Task: among 11 crystals of three elements, find one with a minimum direct gap of 2.43 eV ± 0.20 eV. Candidates are calculated one by one with HSE06@PBE in GPAW. The crystal structures had been relaxed beforehand with PBE. The mean atomic mass, already known, is listed for each candidate:

```
candidate            mean atomic mass (u)
Zr3GeO8 (Cmmm)                       39.5
AlAuO2 (P6_3/mmc)                    64.0
CsGaS2 (C2/c)                        66.7
BiSI (Pnma)                         122.6
La3YO6 (P3m1)                        60.2
Zn2Ga2O5 (P6_3/mmc)                  38.9
ZnCd2S3 (I-4m2)                      64.4
Li7TaO6 (R3)                         23.3
BaIF (P4/nmm)                        94.4
Zn5Hg3S8 (P3m1)                      74.1
SrPbF4 (R-3m)                        61.8
```

Earlier results for crystals of three elements show that those with a higher mean atomic mass mostly have a smaller minimum direct gap. This trend, which holds for crystals of three elements, was used to guide the choice. The first candidate is ZnCd2S3. Its minimum direct gap comes out as 2.20 eV. The value falls short of the target. A lower mean atomic mass is chosen, that of La3YO6 (60.2 u), giving 5.93 eV. The value exceeds the target. A higher mean atomic mass is chosen, that of AlAuO2 (64.0 u), giving 2.52 eV. With this result the search ends, since this crystal is the one being looked for.